This section seeks the biaxial strain in the (0001) plane at which Ti3C2 (R3m) attains a volume per atom of 12.39 Å³, to within 0.03 Å³, using PBE as implemented in VASP 6.6.1. Calculations are available only at 0, +1, +2 and +3 %, so the answer can be given only in terms of these settings.

At 0 %, the initial run produces 12.19 Å³. It is established that stretching a crystal usually gives it more volume. As the value found up to this point is too low, the search continued at +2 %, where the calculation gave 12.55 Å³. From a straight line through the last two results, the target should be reached at about +1.1 %, and the run at the nearest available setting, +1 %, yields 12.37 Å³. This meets the target: at +1 % the value is 12.37 Å³, reached after three runs in total.